## Finding the biaxial strain in the (001) plane at which Si11Ge5 (Pm) reaches a target volume per atom

Calculations with r2SCAN in VASP 6.6.1 are used to locate the biaxial strain in the (001) plane at which Si11Ge5 (Pm) has a volume per atom of 20.75 Å³, within 0.03 Å³. Calculations are available only at -1, -0.5, 0, +0.5 and +1 %.

The first run, at +0.5 %, gives 21.03 Å³.

So far the value is too high. It is known that stretching a crystal usually gives it more volume. The next run accordingly used 0 % and obtained 20.85 Å³.

A linear estimate from the last two runs places the target near −0.28 %. The closest setting that can be used is −0.5 %, and it yields 20.68 Å³.

The neighbouring settings −0.5 % and 0 % give results on either side of 20.75 Å³, both outside the tolerance. No setting in the search satisfies it. The best available is −0.5 %, with 20.68 Å³, while a linear estimate puts the target at about −0.29 %.

The following table summarises every run discussed above, listed in the order of execution.

```
strain (%)  volume per atom (Å³)
0.5                        21.03
0                          20.85
−0.5                       20.68
```